**What share of Cu replaced by Ni gives CuO (P4_2/mmc) the density we are after**

The aim here is to find the share of Cu replaced by Ni at which CuO (P4_2/mmc) has a density of 6.081 g/cm³, give or take 0.020 g/cm³, using calculations with HSE06 in the unnamed plane-wave code. The calculations can only be run at a fixed set of settings, however: 0, 25, 50, 75 and 100 %.

A first calculation at 25 % comes out at 6.162 g/cm³.

This is above the target, but one run alone cannot say in which direction to move. A second run at 75 % gives 6.320 g/cm³.

That moved away from the target, so we turn round and try 0 % on the other side, which gives 6.069 g/cm³.

That is within the tolerance, so the search stops here.

Exactly 6.081 g/cm³ would come at roughly 3.2 %, to judge by interpolating between the runs.

The full sequence of calculations, as described above, is set out in the table below.

```
share replaced (%)  density (g/cm³)
25                            6.162
75                            6.320
0                             6.069
```